Selecting a crystal by elastic constant C44 from among crystals of space group R-3m

The aim is to find, among 10 crystals of space group R-3m, one with an elastic constant C44 of 122 GPa within 4 GPa. Candidates are calculated one by one using MACE-MPA-0 in MACE 0.3.16.

Values of volume per atom from earlier calculations are available for all candidates:

| candidate | volume per atom (Å³) |
|---|---|
| Al2PN | 11.838 |
| LiInS2 | 19.017 |
| Li4GaIn2Bi | 20.086 |
| AuSbTe2 | 28.068 |
| CaLi4HgSn2 | 20.984 |
| Sc5Ga2N7 | 10.941 |
| HfTaO4 | 10.632 |
| Sc3Zn2InO8 | 12.493 |
| Hf3Ge3N8 | 11.871 |
| ZrV4N5 | 9.298 |

The search draws on a trend seen in earlier results for crystals of space group R-3m, where a larger volume per atom mostly comes with a lower elastic constant C44. For the first candidate, CaLi4HgSn2, the result is 13 GPa. Too low. The next choice is ZrV4N5, whose volume per atom of 9.298 Å³ is smaller, and it yields 120 GPa. That matches the target within the tolerance, and the search stops.